The task: find one of 14 crystals of four elements whose Debye temperature is 211.9 K, within 10.0 K. We calculate candidates one by one with PET-OMAD-S in UPET. For each candidate, earlier calculations provide the mean nearest-neighbour distance. We list these values below.

| candidate | mean nearest-neighbour distance (Å) |
|---|---|
| Li3In2CoO6 (C2/m) | 2.01 |
| Ga3SbAsP (P3m1) | 2.43 |
| ScAl2InN4 (R3m) | 2.13 |
| HgGeAsN (P3m1) | 2.10 |
| ZnHgSeS (P3m1) | 2.44 |
| Hf3Ti2WN6 (C2/m) | 2.16 |
| MgZn3Hg2Se6 (Cm) | 2.50 |
| ZnBeTeSe (I-4m2) | 2.36 |
| HfWCN (P3m1) | 2.21 |
| AlGa2InP4 (P-42m) | 2.39 |
| Ga2CuPS2 (I-4m2) | 2.30 |
| AlGa2Cu3O6 (C2/m) | 1.87 |
| Al2Ag2Se3S (C2) | 2.37 |
| TiMoSiGe (P-6m2) | 2.56 |

We draw on earlier results for crystals of four elements. In these, a larger mean nearest-neighbour distance mostly means a lower Debye temperature. That steers the choice.

We start with Li3In2CoO6. The result is 466.2 K. Above the target. Next comes ZnBeTeSe, with a larger mean nearest-neighbour distance of 2.36 Å. It gives 293.2 K. We draw a straight line through the last two points. It predicts the target near a mean nearest-neighbour distance of 2.52 Å. The closest remaining candidate is MgZn3Hg2Se6 (2.50 Å). Its result is 192.3 K. A straight line through the last two results puts the target at a mean nearest-neighbour distance of about 2.47 Å. ZnHgSeS comes nearest among those left, with 2.44 Å. It gives 205.7 K. This crystal fits the target of 211.9 K. We end the search here.